### A target minimum direct gap among crystals that contain zinc

Aim: among 13 crystals that contain zinc, find one with a minimum direct gap of 0.70 eV, within 0.10 eV. Candidates are calculated one by one with PBE in ABINIT 10.8.3.

Earlier calculations give the formation energy of each candidate, as listed below.

```
candidate            structure  formation energy (eV/atom)
MgZn2CdS4                   Pm                       -0.92
RbZnF3        cubic perovskite                       -2.56
ZnPbSe2                   P3m1                       -0.50
Mg3ZnSe4                    Cm                       -1.11
ZnCd3Sn2Se5S              P3m1                       -0.49
Mg2Zn2TeSe3                 Cm                       -0.88
Zn6Se5S                   P3m1                       -0.72
ZnS                     P6_3mc                       -0.82
ZnBeS2                   P-4m2                       -0.91
Sc2ZnO4                 spinel                       -2.90
MgZn4S5                  I-4m2                       -0.93
ScZnInC2                 P-4m2                        0.50
Mg2ZnO3                   Immm                       -2.21
```

Earlier results for crystals that contain zinc show that those with a higher formation energy mostly have a smaller minimum direct gap. This guides the choice here, though the rule is drawn from crystals that contain zinc only. The search starts with Mg2ZnO3, whose minimum direct gap comes out at 3.35 eV. Above the target, so the search moves to a higher formation energy. ZnCd3Sn2Se5S, with -0.49 eV/atom, gives 0.71 eV. This crystal is the one sought. The search is complete after two runs.